Tuning the volume per atom of CaZrS3 (Pnma) by share of Zr replaced by Hf

We search for the share of Zr replaced by Hf that brings the volume per atom of CaZrS3 (Pnma) to 20.82 Å³ within 0.01 Å³, using PBEsol in the unnamed plane-wave code. Runs are available at 0, 25, 50, 75 and 100 % and at no other setting.

We start at 75 % and obtain 20.80 Å³. The first value falls below the target, and a single run leaves the direction open. A run at 25 % gives 20.89 Å³. With the target between the values at 25 % and 75 %, we try 50 %, between the two, and get 20.85 Å³. Settings 50 % and 75 % are neighbours, and their results enclose the target of 20.82 Å³. Neither result lies within the tolerance, so the search stops without a match. The nearest result belongs to 75 % (20.80 Å³), and a straight line between the two reaches 20.82 Å³ at roughly 65 %.